Calculations with PBEsol in CP2K are used to determine the biaxial strain in the (0001) plane at which the mean nearest-neighbour distance of Si3Sn2Pb3 (R3m) equals 2.7306 Å, within 0.0010 Å. Calculations are available only at the following settings: -2, -1, 0, +1 and +2 %.

Starting at +2 %, the calculation returns 2.7356 Å. It is known that stretching a crystal usually moves its atoms apart. As the value was too high, the search moved to 0 %, and the result was 2.7257 Å. From a straight line through the two latest runs, the target lies at about +1.0 %. The nearest setting available is +1 %. It gives 2.7311 Å. The deviation from the target is within the tolerance. The search therefore ends.